For Si11Ge3 (R3m), we want a minimum direct gap of 0.946 eV (within 0.005 eV) and ask which strain along [0001] under uniaxial stress gives it. Calculations with PBEsol in Quantum ESPRESSO were used to find out. Only the settings -1, -0.5, 0, +0.5 and +1 % were possible for the runs.

At 0 %, the result is 0.968 eV. The result is too high. With only one point the direction is unclear, so we checked -0.5 % as well: 0.943 eV.

This is close enough to 0.946 eV, and we are done after two runs. An interpolation between the runs puts the exact value of 0.946 eV at about -0.440 %.